A screen of crystals of the Cu3Au type for a chosen net spin moment per atom

Calculations with PBEsol in GPAW, performed for one candidate at a time, were used to find which of 12 crystals of the Cu3Au type has a net spin moment per atom of 0.97 μB, within 0.03 μB. Each structure had been relaxed with PBE before the present calculations.

As a starting point, the following table gives the density of states near the Fermi level of each candidate from earlier calculations.

| candidate | DOS within 0.2 eV of the Fermi level (states/eV per atom) |
|---|---|
| FePt3 | 1.12 |
| VPt3 | 1.15 |
| AlCo3 | 1.61 |
| FeCo3 | 1.06 |
| Co3Ru | 1.61 |
| FeAg3 | 1.63 |
| FeNi3 | 0.75 |
| Co3Ag | 1.19 |
| Ni3Pt | 1.65 |
| Co3Rh | 1.35 |
| Co3Cu | 1.13 |
| Co3Pd | 1.15 |

Among crystals of the Cu3Au type, a higher density of states near the Fermi level has mostly gone with a smaller net spin moment per atom in earlier results. The search was guided by this relation.

1. Starting with FePt3, we obtain a net spin moment per atom of 1.09 μB.
2. With the value above the target, we turned to Co3Ag, whose density of states near the Fermi level is higher at 1.19 states/eV per atom, giving 1.32 μB.
3. For Co3Ag, the value departs from the target despite the rule of thumb, showing that the density of states near the Fermi level is not all that matters. We proceeded with the search. Being too high, the value calls for a higher density of states near the Fermi level. For Co3Rh, with 1.35 states/eV per atom, the result is 1.46 μB.
4. The result for Co3Rh moved away from the target, contrary to the rule of thumb, so the density of states near the Fermi level is evidently not the only factor. The search continues. Next, Ni3Pt was chosen for its higher density of states near the Fermi level of 1.65 states/eV per atom, since the previous value was too high. It yields 0.62 μB.
5. With the value below the target, we turned to AlCo3, whose density of states near the Fermi level is lower at 1.61 states/eV per atom, giving 0.96 μB.

No other candidates were needed, because this crystal meets the target of 0.97 μB within the tolerance.